### Screening of crystals of space group P4/mmm that contain carbon for a specified elastic constant C11

To determine which of 12 crystals of space group P4/mmm that contain carbon has an elastic constant C11 of 396 GPa (tolerance 10 GPa), successive MACE-MPA-0 calculations were performed in MACE 0.3.16, one candidate at a time. For reference, the previously calculated formation energy of each candidate is given in the table.

\begin{tabular}{lr}
\hline
candidate & formation energy (eV/atom) \\
\hline
Ni8CN & 0.105 \\
MgNbC2 & 0.113 \\
TiTaC2 & -0.821 \\
HfTaC2 & -0.871 \\
TiTa2VC4 & -0.706 \\
FeCo2SnC & -0.012 \\
Al2Co6C & -0.234 \\
TiNbAsC & -0.220 \\
V6Zn2SeC & 0.256 \\
ZrTaC2 & -0.782 \\
LaNbC2 & 0.182 \\
ZrVC2 & -0.467 \\
\hline
\end{tabular}

Among crystals of space group P4/mmm that contain carbon, earlier results show that a higher formation energy generally goes with a lower elastic constant C11. This trend guided the choice of candidates. The initial candidate was MgNbC2, whose elastic constant C11 came out at 357 GPa. Since the value was too low, FeCo2SnC was calculated next, its formation energy of -0.012 eV/atom being lower. The result was 391 GPa. As the value lies within the tolerance, this is the crystal sought, found after two runs.